This search covers 12 films with (001) faces. The target is an ionisation energy of 7.13 eV, within 0.10 eV, calculated with LDA in GPAW 26.7.0 for one candidate at a time. The structures used were those relaxed previously with r2SCAN, a separate method.

For each candidate, previous calculations provide the band gap, as shown below.

| candidate | crystal structure | film | band gap (eV) |
|---|---|---|---|
| PbSe(001) | rock salt | 9.4 Å | 0.74 |
| HfO2(001) | P4_2/mnm | 9.6 Å | 3.87 |
| MgC2(001) | I4/mmm | 11.2 Å | 2.17 |
| SiO2(001) | rutile | 9.4 Å | 2.59 |
| MgSiO3(001) | C2/c | 9.8 Å | 3.11 |
| ZrGeO4(001) | I4_1/a | 10.5 Å | 3.64 |
| BaTeO3(001) | P2_1/m | 20.3 Å | 2.71 |
| MgS(001) | rock salt | 15.5 Å | 2.59 |
| Cs2Se(001) | Pnma | 10.7 Å | 1.51 |
| BaWO4(001) | I4_1/a | 12.5 Å | 4.31 |
| CsClO4(001) | F-43m | 4.0 Å | 5.54 |
| AlN(001) | rock salt | 18.2 Å | 3.45 |

Within films with (001) faces, earlier data show that crystals with a larger band gap mostly also have a higher ionisation energy. This is used to direct the search.

1. The search begins with Cs2Se(001). Its ionisation energy is calculated as 3.01 eV.
2. The value lies below the target. The next candidate has a larger band gap: CsClO4(001), at 5.54 eV, which gives 7.10 eV.

With the target at 7.13 eV, this result is close enough, and the search concludes with this crystal.